The target was a transverse speed of sound of 1.775 km/s, within 0.070 km/s, among 10 crystals of space group Imm2. Calculations used PET-OMat-S in UPET 0.3.1, one candidate at a time.

Earlier calculations had already given the volume per atom for every candidate. These values are shown in the table.

| candidate | volume per atom (Å³) |
|---|---|
| In3SbAsP | 30.7 |
| LaCeAl2Si2 | 22.2 |
| NiPtW | 14.0 |
| Ga5P4N | 18.8 |
| Si5Sn | 22.5 |
| Ge5SnPb4 | 32.7 |
| TiTa5C3N3 | 11.8 |
| AlCo2Cu2 | 11.8 |
| HfTaNbC3 | 11.7 |
| ZrWN2 | 11.2 |

Among crystals of space group Imm2, a larger volume per atom had mostly gone with a lower transverse speed of sound in earlier results. The search used this as a guide, within crystals of space group Imm2 only. The first calculation, for NiPtW, returned 2.504 km/s. Since the value exceeded the target, LaCeAl2Si2 was chosen for its larger volume per atom of 22.2 Å³. Its result was 3.265 km/s. With LaCeAl2Si2 the result moved away from the target, contrary to the rule of thumb. More than the volume per atom was involved, so the search went on. Since the value exceeded the target, Ge5SnPb4 was chosen for its larger volume per atom of 32.7 Å³. Its result was 1.804 km/s. After three runs, Ge5SnPb4 gave 1.804 km/s, meeting the target of 1.775 km/s.